We're looking among 12 point defects in crystals that contain zinc for one with a defect formation energy of 5.7 eV, give or take 0.4 eV. Each candidate is calculated with LDA in Quantum ESPRESSO 7.5, one after the other. We can start from what earlier calculations tell us, namely the maximum shift of a host atom of each candidate:

| candidate | crystal structure | defect | max. shift of a host atom (Å) |
|---|---|---|---|
| InGaZnO4 | R3m | O vacancy (next to 1 Ga and 3 In), cell of 27 atoms | 0.1 |
| Zn3CdO4 | P3m1 | O vacancy (site 3 of 4), cell of 31 atoms | 0.3 |
| Mg2ZnO3 | P-3m1 | Mg-on-Zn antisite, +1.2% biaxial strain in the (0001) plane, cell of 24 atoms | 0.0 |
| ZnCdO2 | P-4m2 | Zn-on-Cd antisite, cell of 32 atoms | 0.2 |
| Zn4SeS3 | P3m1 | Zn vacancy (site 1 of 4), cell of 31 atoms | 0.1 |
| ZnCd3S4 | Cm | Cd-on-Zn antisite, cell of 32 atoms | 0.2 |
| ScZnInO4 | R3m | O vacancy (next to 3 In and 1 Zn), cell of 27 atoms | 0.3 |
| MgZnO2 | R-3m | Mg-on-Zn antisite, cell of 28 atoms | 0.0 |
| MgZn4CdO6 | P3m1 | Zn vacancy (site 3 of 4), cell of 35 atoms | 0.3 |
| MgZn3Cd2O6 | P3m1 | Zn vacancy (site 1 of 3), cell of 35 atoms | 0.4 |
| ZnS | zinc blende | S vacancy, cell of 31 atoms | 0.3 |
| Mg3Zn5O8 | Amm2 | Mg vacancy (site 2 of 2), cell of 31 atoms | 0.3 |

Among point defects in crystals that contain zinc, a larger maximum shift of a host atom has mostly gone with a higher defect formation energy in earlier results, so we can use the maximum shift of a host atom as a guide.

We start with the Zn-on-Cd antisite in ZnCdO2, and its defect formation energy comes out at -1.0 eV. The value is below the target, so we move to the Zn vacancy in MgZn3Cd2O6, with its larger maximum shift of a host atom of 0.4 Å. It gives 5.9 eV. That is within the tolerance, so this crystal is the one we were looking for, found after two runs.